Search among crystals that contain lithium for a specified static permittivity

This entry records the search for a crystal, among 10 crystals that contain lithium, with a static permittivity of 20.6, within 1.0. The static permittivity is calculated with r2SCAN+D3(BJ)-ATM in the unnamed code, one candidate at a time.

Previous calculations give the following values of the band gap for the candidates.

```
candidate     structure  band gap (eV)
LiTa2AgO6            R3          2.772
LiH           rock salt          3.609
Li2O       antifluorite          5.806
NaLi3H4           Pm-3m          4.102
LiO            P6_3/mmc          2.858
Li4AsH           I4_1/a          1.330
LiCl          rock salt          7.433
LiTaO3              R3c          4.386
LiNbO2         P6_3/mmc          1.852
LiF           rock salt         10.474
```

In earlier results for crystals that contain lithium, those with a larger band gap have, for the most part, a lower static permittivity. The selection of candidates takes this into account.

1. The search begins with LiO, for which the calculated static permittivity is 8.3.
2. With the value too low, Li4AsH is chosen next for its smaller band gap of 1.330 eV. The calculation returns 20.3.

This lies within the tolerance around the target of 20.6, so this crystal is the one sought. The search required two runs.